The task was to find a crystal with a defect formation energy of 0.8 eV, within 0.2 eV, among 12 point defects in crystals that contain nitrogen. Calculations used PBE in VASP, one crystal after another.

Earlier work had computed the outward shift of the neighbours for all candidates. The values follow.

```
candidate   crystal structure                                                                    defect  mean outward shift of neighbours (Å)
NbN                      Amm2  Nb vacancy, −0.75% biaxial strain in the (11-20) plane, cell of 31 atoms                                 0.110
GaAlN2                     Cm                                Al vacancy (site 1 of 3), cell of 35 atoms                                 0.234
TaNb5N6                  Pmm2                                 N vacancy (site 3 of 4), cell of 23 atoms                                 0.017
HfTi2N3                 P-3m1                       N vacancy (next to 3 Hf and 3 Ti), cell of 23 atoms                                 0.038
Hf2TiN3                 P-3m1                                Hf vacancy (site 1 of 2), cell of 47 atoms                                 0.080
Ge3Sn3N8                   R3                                N vacancy (next to 3 Sn), cell of 27 atoms                                −0.191
Al5GaAs2N4               P3m1                                 N vacancy (site 3 of 4), cell of 35 atoms                                −0.216
TaN                     P-62m                                               N vacancy, cell of 35 atoms                                −0.022
Hf2CN                    R-3m                                         C-on-N antisite, cell of 28 atoms                                −0.014
Si5GeN8                  R-3m                                N vacancy (next to 4 Si), cell of 27 atoms                                 0.035
SrN2                   I4/mmm                                              Sr vacancy, cell of 23 atoms                                 0.057
YAl3Ga2N6                  Cm                         Ga-on-Al antisite (site 1 of 3), cell of 36 atoms                                 0.053
```

The choice followed earlier results for point defects in crystals that contain nitrogen. In these, the defect formation energy was mostly higher where the outward shift of the neighbours was larger.

We started with the Ga-on-Al antisite in YAl3Ga2N6. It gave 1.9 eV. That was too high. So a crystal with a smaller outward shift of the neighbours came next: the C-on-N antisite in Hf2CN, with −0.014 Å. It gave 1.5 eV. The result was above the target. We chose the N vacancy in TaN, whose outward shift of the neighbours was smaller at −0.022 Å. It gave 0.9 eV. This crystal met the target of 0.8 eV. The search ended.